Runs with HSE06@PBE in GPAW are used to find the biaxial strain in the (11-20) plane at which Al2AsP (R3m) reaches a band gap of 1.936 eV. A deviation of up to 0.009 eV is accepted. Before these calculations, the structures had been relaxed with PBEsol. The runs are limited to 0, +0.75, +1.5 and +2.25 %.

First run: at 0 %, the value is 2.053 eV. The first run at an extreme setting gave a value that was too high. This leaves settings on one side only. We therefore try +0.75 %. The result is 1.992 eV. A straight line through the two latest points suggests +1.44 %. Running at +1.5 %, as close as the settings allow, gives 1.932 eV. This falls within the tolerance of the target value, 1.936 eV. The search ends after three runs.